Selection of crystals of two elements by Debye temperature

Among 13 crystals of two elements, one is sought whose Debye temperature equals 386.65 K, to within 10.00 K. Candidates are calculated one after another with PET-OMat-S, using UPET 0.3.1. The mean atomic mass of each candidate is already known and is listed in the following table.

| candidate | structure | mean atomic mass (u) |
|---|---|---|
| Ge5C3 | P-43m | 49.90 |
| SiGe | P6_3mc | 50.36 |
| Y3Pt4 | R-3 | 149.58 |
| GeSn | NiAs type | 95.67 |
| TaW7 | P-4m2 | 183.48 |
| CoPt7 | Fm-3m | 178.06 |
| CuIr | P4/mmm | 127.88 |
| LaN | rock salt | 76.46 |
| NiIr7 | C2/m | 175.53 |
| NiCu3 | Cu3Au type | 62.33 |
| Zn4Ni | Im-3m | 64.04 |
| Mn3Ga | Pm-3n | 58.63 |
| Mn3Pd | P-6m2 | 67.81 |

Among crystals of two elements, previous calculations indicate that a higher mean atomic mass generally accompanies a lower Debye temperature. The search is directed accordingly.

The first calculation concerns Mn3Pd and yields a Debye temperature of 412.80 K. This result is too high, so a crystal with a higher mean atomic mass is taken next: LaN, whose mean atomic mass is 76.46 u. It gives 386.18 K. This crystal thus satisfies the condition of the search, which ends here.